# Searching films that contain carbon for a target work function

The question here is which of 16 films that contain carbon has a work function of 4.527 eV, within 0.050 eV. We calculate the work function one candidate at a time, with r2SCAN in VASP. Each candidate's mean nearest-neighbour distance is known from previous calculations and is listed below.

```json
[
  {"candidate": "ScBC(11-20)", "crystal structure": "P6_3/mmc", "film": "7.3 Å", "mean nearest-neighbour distance (Å)": 1.9028},
  {"candidate": "TiMoC(100)", "crystal structure": "I-4m2", "film": "4.2 Å", "mean nearest-neighbour distance (Å)": 2.0516},
  {"candidate": "Ta2MoCN2(010)", "crystal structure": "Amm2", "film": "9.1 Å", "mean nearest-neighbour distance (Å)": 2.0307},
  {"candidate": "ZrNbC2(11-20)", "crystal structure": "R-3m", "film": "4.8 Å", "mean nearest-neighbour distance (Å)": 2.1965},
  {"candidate": "Zr3C2(0001)", "crystal structure": "R-3c", "film": "5.4 Å", "mean nearest-neighbour distance (Å)": 2.0310},
  {"candidate": "HfTiNbC3(110)", "crystal structure": "I4mm", "film": "8.9 Å", "mean nearest-neighbour distance (Å)": 2.1570},
  {"candidate": "Hf2SiC(100)", "crystal structure": "Imm2", "film": "7.7 Å", "mean nearest-neighbour distance (Å)": 2.1797},
  {"candidate": "Ta2C(11-20)", "crystal structure": "CdI2 type", "film": "4.6 Å", "mean nearest-neighbour distance (Å)": 2.1014},
  {"candidate": "Hf2TiCN2(11-20)", "crystal structure": "P3m1", "film": "4.7 Å", "mean nearest-neighbour distance (Å)": 2.1142},
  {"candidate": "TiTa2C3(001)", "crystal structure": "Immm", "film": "14.0 Å", "mean nearest-neighbour distance (Å)": 2.1652},
  {"candidate": "HfC(001)", "crystal structure": "–", "film": "12 Å, Hf at the surface", "mean nearest-neighbour distance (Å)": 2.2705},
  {"candidate": "Ba2Li2CS(11-20)", "crystal structure": "P-6m2", "film": "4.1 Å", "mean nearest-neighbour distance (Å)": 2.4252},
  {"candidate": "Si3C(11-20)", "crystal structure": "P3m1", "film": "5.1 Å", "mean nearest-neighbour distance (Å)": 1.9414},
  {"candidate": "WSiC2(11-20)", "crystal structure": "R3m", "film": "4.6 Å", "mean nearest-neighbour distance (Å)": 1.8662},
  {"candidate": "MoSiC2(11-20)", "crystal structure": "R3m", "film": "9.3 Å", "mean nearest-neighbour distance (Å)": 1.8943},
  {"candidate": "Ti3CN2(100)", "crystal structure": "C2/m", "film": "4.5 Å", "mean nearest-neighbour distance (Å)": 2.0696}
]
```

In earlier results for films that contain carbon, the work function was mostly smaller where the mean nearest-neighbour distance was larger. We use that to pick the next candidate.

First up is ScBC(11-20). The calculation gives a work function of 3.425 eV. That is too low, so we move to a crystal with a smaller mean nearest-neighbour distance: WSiC2(11-20), at 1.8662 Å. It gives 4.620 eV. A linear estimate from the last two results points to a mean nearest-neighbour distance of roughly 1.8690 Å. We take MoSiC2(11-20), at 1.8943 Å the nearest one left, and obtain 4.526 eV. Since the value is within the tolerance, this is the crystal the search was meant to find.